Searching films with (100) faces that contain oxygen for a wanted electron affinity

Which of 14 films with (100) faces that contain oxygen has an electron affinity of 1.82 eV, within 0.10 eV? The electron affinity is calculated with r2SCAN in GPAW, one candidate at a time. The table below lists the band gap of every candidate, taken from earlier calculations.

| candidate | crystal structure | film | band gap (eV) |
|---|---|---|---|
| ZrSO(100) | P4/nmm | 3.6 Å | 2.39 |
| TiWO4(100) | Pmn2_1 | 5.7 Å | 0.36 |
| SiO2(100) | I4_1/amd | 7.0 Å | 5.34 |
| K2HBrO(100) | P2_1/m | 19.0 Å | 4.04 |
| HfNbNO3(100) | P2_1 | 9.9 Å | 2.92 |
| ZrHfO4(100) | Cmmm | 6.8 Å | 4.58 |
| YClO(100) | P4/nmm | 3.9 Å | 5.65 |
| HfNbO4(100) | P-42_1m | 9.6 Å | 0.56 |
| Sr2MgWO6(100) | I4/m | 11.0 Å | 2.17 |
| NaSbO3(100) | Pnma | 11.0 Å | 1.54 |
| SnSiO4(100) | P-42_1m | 4.5 Å | 3.42 |
| PbHBrO(100) | Pnma | 3.6 Å | 3.06 |
| ZrTiO4(100) | Pmma | 7.8 Å | 2.82 |
| HfSnO4(100) | Cmmm | 6.8 Å | 2.37 |

Earlier results for films with (100) faces that contain oxygen show that those with a larger band gap mostly have a smaller electron affinity, and this guides the choice.

1. The search begins with SnSiO4(100), whose electron affinity is 4.89 eV.
2. Since the result is too high, we pick a crystal with a larger band gap, namely YClO(100) (5.65 eV), and get 1.86 eV.

Since the result lies within the tolerance, the search is over and this crystal is the one sought.